**The maximum atomic spin moment of CrAgS2 (R3m) as a function of biaxial strain in the (0001) plane**

Calculations with PBEsol, performed in VASP, are used to determine the biaxial strain in the (0001) plane at which the maximum atomic spin moment of CrAgS2 (R3m) equals 2.809 μB to within 0.004 μB. Calculations are available only at the following settings: -4.5, -3, -1.5 and 0 %.

The initial setting is 0 %. This gives 2.831 μB. The first run lay at the limit of the available settings, and its value is too high. Of the settings left, -1.5 % is taken next. The result is 2.806 μB.

The result lies within the tolerance, so the search is concluded. An interpolation between runs places the exact value of 2.809 μB at approximately -1.32 %.